This section determines the pressure for which Na2O (antifluorite) has a lattice parameter a of 5.45 Å, with a tolerance of 0.01 Å. The calculations were done with UPET at the PET-OMAD-S level. Settings other than 0, 2.5, 5 and 7.5 GPa cannot be run.

The search starts at 0 GPa, with a result of 5.54 Å. So far the value is too high. It is known that pressure usually shortens the lattice parameters. The next setting is therefore 5 GPa, which gives 5.38 Å. The linear estimate is 2.8 GPa. The next run is therefore at 2.5 GPa, and it gives 5.45 Å. This meets the target of 5.45 Å within the tolerance, and the search stops here.

A complete list of the runs, in order of execution, follows.

```
pressure (GPa),a (Å)
0,5.54
5,5.38
2.5,5.45
```